Finding the strain along [0001] under uniaxial stress that gives C (P6_3/mmc) a chosen band gap

For C (P6_3/mmc), we search for the strain along [0001] under uniaxial stress that gives a band gap of 4.83 eV within 0.01 eV. The calculations use rSCAN in Quantum ESPRESSO. The calculations start from crystal structures relaxed with PBEsol. Only the settings -0.8, 0, +0.8 and +1.6 % are open to calculation.

A first calculation at 0 % gives 4.73 eV. The value is too low. With only one run we cannot tell the direction, so we try -0.8 % as well and obtain 4.66 eV. The last two runs, joined by a straight line, point to about +1.14 %. At +0.8 %, the nearest available setting, the result is 4.78 eV. A straight line through the two latest results crosses the target near +1.47 %. We therefore calculate at +1.6 %, the nearest setting, and get 4.83 eV. The result meets the target within the tolerance, and the search stops after four runs.